We looked for a crystal with a band gap of 3.65 eV, within 0.10 eV, among 11 crystals that contain magnesium. Each candidate was calculated in turn with PBE in SIESTA 5.4.2. The calculations started from structures that had already been relaxed with LDA. Already known for all candidates was the mean atomic mass, as shown in the following table.

```
candidate      structure  mean atomic mass (u)
MgPbS2               R3m                 73.91
Sr6MgCdIr2O12        R32                 56.31
SrMg4Ti            P-6m2                 38.78
MgCdTe2             P3m1                 97.98
MgZnO2              P3m1                 30.42
MgAg                R-3m                 66.09
Mg2TiGeO6             R3                 26.51
SrMg4Al            P-6m2                 35.30
Mg7ZnO8             Cmmm                 22.72
SrMg4Hf            P-6m2                 60.56
Mg2TiO4           P4_122                 22.92
```

For crystals that contain magnesium, earlier work had found that the band gap tended to be smaller when the mean atomic mass was higher. This served as a guide in choosing candidates.

1. A first calculation, for SrMg4Hf, gave a band gap of 0.00 eV.
2. The result fell short of the target, and a candidate with a lower mean atomic mass was chosen, Mg7ZnO8 at 22.72 u. This gave 3.84 eV.
3. By a linear estimate through the last two results, the target lay at a mean atomic mass of about 24.59 u. Of those not yet calculated, Mg2TiO4, at 22.92 u, came closest. It gave 3.61 eV.

The crystal examined last was accordingly the one being looked for.